### Tuning the volume per atom of NaYF4 (R-3m) by strain along [0001] under uniaxial stress

Using GPAW with PBE, I looked for the strain along [0001] under uniaxial stress at which the volume per atom of NaYF4 (R-3m) came to 14.42 Å³, allowing a deviation of 0.01 Å³. Runs were possible at 0, +0.5, +1 and +1.5 % and at no other settings.

My first run was at 0 %. It gave 14.32 Å³. With the result too low, I used the fact that stretching a crystal usually gives it more volume to pick the side of the next step. +0.5 % gave 14.37 Å³. A straight line through the last two runs reached the target at about +1.00 %. The nearest available setting was +1 %, which gave 14.42 Å³. That was within the tolerance of the target, so the search stopped there.